# A worked search: density of states near the Fermi level across crystals of space group C2/m that contain nitrogen

This example shows how to search 11 crystals of space group C2/m that contain nitrogen for a density of states near the Fermi level of 0.229 states/eV per atom, to within 0.007 states/eV per atom, by calculating the density of states near the Fermi level of one candidate at a time with PBE in Quantum ESPRESSO 7.5.

The table below lists the mean atomic mass of each candidate, which is already known.

```
candidate   mean atomic mass (u)
ZrTi2Mo2N5                  44.9
ZrHf3N4                     85.3
Zr3Ti2N5                    43.9
ZrTiNb2N4                   47.6
HfTi3N4                     47.3
Zr4TiN5                     48.3
Zr5C2N3                     52.2
Ti5C2N3                     30.5
Hf5C2N3                     95.8
Zr2Hf3N5                    78.8
Hf3TiN4                     79.9
```

Earlier results for crystals of space group C2/m that contain nitrogen show that those with a higher mean atomic mass mostly have a lower density of states near the Fermi level. We use this to guide our choice. Our first calculation is for ZrTi2Mo2N5, and it gives 0.464 states/eV per atom. The result is above the target, so the next candidate should have a higher mean atomic mass. We choose Hf5C2N3, with 95.8 u, and get 0.227 states/eV per atom. This is close enough, so this crystal is our answer after two runs.